**Finding the pressure at which YZr3HfAlN2 (P3m1) reaches a target lattice parameter a**

We sought the pressure at which the lattice parameter a of YZr3HfAlN2 (P3m1) reaches 3.236 Å, within 0.005 Å, using PBEsol calculations in VASP. Only the settings 0, 5, 10 and 15 GPa are accessible in the present set of runs.

At 10 GPa, the initial calculation yields 3.164 Å. At this stage the result was too low. It is known that pressure usually shortens the lattice parameters, so 0 GPa was chosen next, giving 3.238 Å. No further settings were tried, as this value falls within the tolerance. The search thus required two runs.